**Finding a crystal with a given transverse speed of sound among crystals of space group P4/mmm**

We seek a crystal among 12 crystals of space group P4/mmm with a transverse speed of sound of 4.74 km/s, within 0.10 km/s. The transverse speed of sound is computed for one candidate at a time. The calculations use PET-MAD-S 1.6 in UPET. Earlier calculations give the mean nearest-neighbour distance of each candidate. The table lists these values.

\begin{tabular}{lr}
\hline
candidate & mean nearest-neighbour distance (Å) \\
\hline
Ba2InSbO6 & 2.1846 \\
YSc2As3 & 2.7602 \\
ScAlN2 & 2.1472 \\
HfNbCN & 2.2468 \\
AgPt & 2.8122 \\
HfWC2 & 2.2275 \\
Mg2AgAu & 2.8400 \\
Pb2SeS & 3.0424 \\
Sc2InN3 & 2.2447 \\
NaAgICl & 2.9378 \\
ZrTiN2 & 2.2220 \\
HfAl & 2.9450 \\
\hline
\end{tabular}

We limit the rule to crystals of space group P4/mmm. For these, earlier results show that a larger mean nearest-neighbour distance mostly means a lower transverse speed of sound. The next candidate is chosen accordingly.

The first calculation is for HfAl. It yields 2.59 km/s.

Too low. The next candidate needs a smaller mean nearest-neighbour distance. We take HfNbCN, at 2.2468 Å. The result is 3.72 km/s.

The value is too low. We choose ScAlN2, whose mean nearest-neighbour distance is smaller, at 2.1472 Å. It returns 6.68 km/s.

The last two results define a straight line. It reaches the target at a mean nearest-neighbour distance of roughly 2.2125 Å. The nearest candidate left is ZrTiN2, at 2.2220 Å, which gives 4.76 km/s.

This crystal is the one we were looking for. The search ends.